At which biaxial strain in the (0001) plane does AlFe3N4 (R3m) have a mean nearest-neighbour distance of 1.804 Å? A deviation of up to 0.001 Å is accepted. The search uses PBEsol calculations run in VASP. Runs are possible only at the following settings: -1.2, 0, +1.2 and +2.4 %.

Run 1: 0 %. Result: 1.811 Å. Status: the value is too high. Known relation: stretching a crystal usually moves its atoms apart. Next setting: -1.2 %. Result: 1.804 Å. The tolerance is met. The search concludes with two runs in total.